The biaxial strain in the (100) plane at which CrAl2FeGe2 (P-4m2) reaches a target density

For CrAl2FeGe2 (P-4m2), we search for the biaxial strain in the (100) plane at which the density equals 5.72 g/cm³ within 0.01 g/cm³. All runs use PBEsol in VASP. The set of possible settings consists of 0, +1, +2 and +3 % and nothing in between.

The first run, at 0 %, gives 5.86 g/cm³. The current result is too high. We use the fact that stretching a crystal usually lowers its density and choose +1 % as the next setting. This run gives 5.79 g/cm³.

The last two runs, joined by a straight line, reach the target near +2.0 %. The run at +2 %, the nearest setting, returns 5.72 g/cm³. This matches the target 5.72 g/cm³ within the tolerance, so no further run is needed. The search uses three runs.